Search for a target minimum optical phonon frequency among crystals of three elements

Calculations with PBEsol in VASP, carried out for one candidate at a time, are used to find which of 12 crystals of three elements has a minimum optical phonon frequency of 144 cm⁻¹ within 5 cm⁻¹.

Earlier calculations give the bulk modulus of each candidate, as listed in the following table.

```
candidate     structure  bulk modulus (GPa)
SiGe2Pb           P-4m2                  56
TaNi2Si2         I4/mmm                 218
Cd4SeS3            P3m1                  59
TiAlN2           P4/mmm                 275
Ti2CuRu          P4/mmm                 181
Zr2SiN3           P-3m1                 245
Li2SnO3          Cmc2_1                  60
HfV3C4            Pm-3m                 294
Al5CoNi4         P4/mmm                 177
RbLuTe2            R-3m                  31
CaAuAs     half-Heusler                  70
LiTaO2         P6_3/mmc                 173
```

Earlier calculations on crystals of three elements indicate that bulk modulus and minimum optical phonon frequency mostly rise together: a higher bulk modulus usually accompanies a higher minimum optical phonon frequency. The candidates are chosen accordingly.

The search begins with Al5CoNi4, whose minimum optical phonon frequency comes out as 102 cm⁻¹. A result below the target calls for a crystal with a higher bulk modulus. The next candidate, Zr2SiN3 (245 GPa), gives 147 cm⁻¹. This crystal is therefore the one sought, and the search ends.